The minimum direct gap of SiGe (zinc blende) depends on the shear strain between [110] and [001]. The setting at which it reaches 1.656 eV, within 0.020 eV, is located here by calculations with PBE in FLEUR. These calculations start from structures that had been relaxed with r2SCAN. Only the settings 0, +1.8, +3.6 and +5.4 % are accessible to calculation.

Starting at +1.8 %, one obtains 1.543 eV. The value falls short of the target. One run alone does not indicate the direction of change, so a further run follows at 0 %, giving 1.656 eV. It agrees with the target of 1.656 eV within the tolerance, which concludes the search.